The search looks among 8 crystals of space group Fm-3m for one with a formation energy of −1.0048 eV/atom, within 0.0600 eV/atom. Candidates are calculated one by one with PBEsol in VASP. Known values of the mean atomic mass for all candidates are given below.

```json
[
  {"candidate": "ReWO6", "mean atomic mass (u)": 58.26},
  {"candidate": "LaYTi2Se6", "mean atomic mass (u)": 79.74},
  {"candidate": "Rb2TiCl6", "mean atomic mass (u)": 47.94},
  {"candidate": "K2TiCl6", "mean atomic mass (u)": 37.64},
  {"candidate": "Cs2TiCl6", "mean atomic mass (u)": 58.49},
  {"candidate": "Ca2ZrHfO6", "mean atomic mass (u)": 44.59},
  {"candidate": "Rb2PdI6", "mean atomic mass (u)": 115.42},
  {"candidate": "Ba2ScRuO6", "mean atomic mass (u)": 51.67}
]
```

Among crystals of space group Fm-3m, a higher mean atomic mass has mostly gone with a higher formation energy in earlier results. The search uses this to pick the next candidate. A first calculation for Cs2TiCl6 yields −1.9199 eV/atom. Too low, so the search moves to a higher mean atomic mass. LaYTi2Se6, with 79.74 u, gives −1.1749 eV/atom. With the value too low, the next candidate is Rb2PdI6, with a higher mean atomic mass (115.42 u). It yields −0.9700 eV/atom. The search ends with this crystal, which meets the target of −1.0048 eV/atom after three runs.